We want the pressure that brings the lattice parameter c of Cd3Hg2Te5 (R3m) to 57.000 Å, to within 0.040 Å. Calculations with PBE in CP2K 2026.2 are used to find it. The workflow can run calculations only at 0, 0.5, 1 and 1.5 GPa.

The first run, at 0 GPa, gives 57.495 Å. So far the result is too high, and pressure usually shortens the lattice parameters. The search therefore moves to 1 GPa, on the side that corrects this, and obtains 56.990 Å.

That is close enough to 57.000 Å to fall within the tolerance, and the search stops after two runs. Interpolating between the runs, the value would be exactly 57.000 Å at about 0.980 GPa.